### Adjustment of the Fermi velocity of Ir (fcc) by variation of biaxial strain in the (001) plane

The aim is to find the biaxial strain in the (001) plane at which the Fermi velocity of Ir (fcc) reaches 8.15 ×10⁵ m/s, within 0.04 ×10⁵ m/s. This is determined by calculations with r2SCAN in the unnamed code. Calculations are available only at -1.5, 0, +1.5 and +3 %.

Starting at +3 % gave 7.63 ×10⁵ m/s.

The first run was made at the extreme end of the available settings, and its result was too low. Only settings on one side therefore remain, and +1.5 % was taken next. It gave 7.93 ×10⁵ m/s.

A linear estimate from the last two results places the target near +0.4 %. The closest available setting is 0 %, which gave 8.17 ×10⁵ m/s.

This is within the tolerance of the target, and the search was ended after three runs.